Here we want to know what strain along [001] under uniaxial stress brings the volume per atom of Sc2GaN3 (I4/mmm) to 10.58 Å³, within a tolerance of 0.01 Å³. Each step is a calculation with PBEsol using VASP 6.6.1. Before you choose, check which settings are available. The calculations exist only for -4.5, -3, -1.5 and 0 %.

As a first run, we take 0 %. This gives 10.71 Å³. So far the value is too high. Since stretching a crystal usually gives it more volume, the next setting should lie on the side this points to, so we try -1.5 %. It gives 10.65 Å³. From the last two runs, a linear estimate puts the target at roughly -3.2 %. We take -3 %, the nearest available setting, and obtain 10.59 Å³. Here the result matches the target of 10.58 Å³ within the tolerance, and the search ends.

Below, each run from the steps above appears once, in the same order as in the text.

| strain (%) | volume per atom (Å³) |
|---|---|
| 0 | 10.71 |
| -1.5 | 10.65 |
| -3 | 10.59 |